We want to find the biaxial strain in the (001) plane at which LaS (rock salt) has a density of 5.671 g/cm³, to within 0.010 g/cm³. The calculations use PBE in VASP 6.6.1. In this set of calculations, runs are possible at -2.4, -1.6, -0.8 and 0 % and nowhere in between.

We start at -1.6 % and get 5.754 g/cm³. The current value is too high. From physics, stretching a crystal usually lowers its density, so the search moves on to 0 %. The result is 5.593 g/cm³.

From a linear estimate, the target should lie near -0.78 %. The closest setting available is -0.8 %, giving 5.673 g/cm³. This lands close enough to 5.671 g/cm³, and we stop.